To find the biaxial strain in the (100) plane that gives CaClF (P4/nmm) a density of 2.97 g/cm³ within 0.01 g/cm³, I ran AM05 calculations in SIESTA 5.4.2. We can only run the calculations at 0, +1.2, +2.4 and +3.6 %.

The first setting is 0 %. The result is 3.06 g/cm³. The value so far is too high. Since stretching a crystal usually lowers its density, the next run was +1.2 %, which gave 3.01 g/cm³. A linear estimate through the last two runs gives about +2.2 %. +2.4 % is the nearest setting there, with 2.97 g/cm³. This lies within the tolerance of the target, which ends the search.

For reference, the full list of runs, oldest first:

```
strain (%)  density (g/cm³)
0                      3.06
1.2                    3.01
2.4                    2.97
```